### Locating a chosen ionisation energy among films that contain caesium

Which of 9 films that contain caesium has an ionisation energy of 4.85 eV, within 0.10 eV? To find out, the ionisation energy is calculated with HSE06@PBE in GPAW for one candidate at a time. Geometries were taken from an earlier relaxation with r2SCAN. For every candidate the band gap is already known from earlier calculations. The table below collects these values.

```
candidate      crystal structure    film  band gap (eV)
CsGaS2(001)                 C2/c   8.3 Å            3.8
Cs2S3(100)                Cmc2_1  11.4 Å            2.5
CsCSN(100)                  Pnma   8.2 Å            5.0
Cs2SnBr6(111)              Fm-3m  18.7 Å            2.6
CsLuS2(11-20)               R-3m   7.9 Å            3.4
Cs2Te3(110)               Cmc2_1  20.6 Å            1.3
Cs2Se(001)                  Pnma  21.4 Å            2.4
Cs2SeBr6(111)              Fm-3m  18.5 Å            2.8
CsReO4(001)             I4_1/amd   7.3 Å            6.0
```

Within films that contain caesium, earlier results show the ionisation energy mostly rising as the band gap does, so that a larger band gap points to a higher ionisation energy. This guides the selection.

1. We begin with Cs2SnBr6(111), which gives 7.07 eV.
2. Since the value exceeds the target, the search moves to Cs2Te3(110), whose band gap of 1.3 eV is smaller. Its result is 4.43 eV.
3. Below the target as it is, this result calls for a crystal with a larger band gap. The choice falls on Cs2Se(001), with 2.4 eV, which gives 3.45 eV.
4. Contrary to the rule of thumb, Cs2Se(001) lies further from the target than the previous candidate. The band gap alone does not decide the outcome, and the search goes on. Since the value falls short of the target, the search moves to Cs2S3(100), whose band gap of 2.5 eV is larger. Its result is 4.80 eV.

That matches the target of 4.85 eV within the tolerance, so this is the crystal that was looked for.